**Search among crystals of four elements for a crystal with a specified elastic constant C11**

We searched 16 crystals of four elements for a crystal whose elastic constant C11 equals 199 GPa to within 10 GPa, calculating one candidate at a time with PET-OMAD-S+D3(BJ) in UPET.

Earlier calculations had given the mean nearest-neighbour distance of every candidate. These values are collected in the following table.

```
candidate    structure  mean nearest-neighbour distance (Å)
CsKNiF6          F-43m                                 2.06
Zn2SiGeAs4         I-4                                 2.37
Bi2TeSeS           R3m                                 2.86
Sc2AlGa2N5         R3m                                 2.12
Al2GaSbAs2       I-4m2                                 2.48
Be3CdSe3S          R3m                                 2.21
AlGa5As4P2          R3                                 2.37
Al4In3As4P3        R3m                                 2.46
Y2ScGaN4          R-3m                                 2.26
Zn6TeSe3S2        P3m1                                 2.37
Li2BiSbO6           R3                                 2.02
Li2VBiO6            R3                                 1.90
ScAl2InN4        P-42m                                 1.96
BiSb3Te2Se4        R3m                                 2.90
NaAlSi2N4          I-4                                 1.82
CsKPdF6          F-43m                                 2.16
```

The choice was guided by earlier results for crystals of four elements, in which a larger mean nearest-neighbour distance mostly went with a lower elastic constant C11. A first calculation for Be3CdSe3S yielded an elastic constant C11 of 125 GPa. The value was below the target. A crystal with a smaller mean nearest-neighbour distance, Li2BiSbO6 at 2.02 Å, was calculated next and yielded 203 GPa. This crystal was therefore the one sought, and the search ended.